## Search over biaxial strain in the (0001) plane for a given density of AlGaIn2Sb4 (P3m1)

Which biaxial strain in the (0001) plane brings the density of AlGaIn2Sb4 (P3m1) to 5.26 g/cm³, within 0.02 g/cm³? Calculations with PET-MAD-S 1.6, done in UPET, settle this. Runs are possible only at -2.4, -1.2, 0, +1.2 and +2.4 %.

The search starts at +1.2 %. The result is 5.17 g/cm³. Result so far: too low. From physics, stretching a crystal usually lowers its density. The search therefore continues with 0 %, which gives 5.27 g/cm³. The setting 0 % gives 5.27 g/cm³, which meets the target. The search used two runs.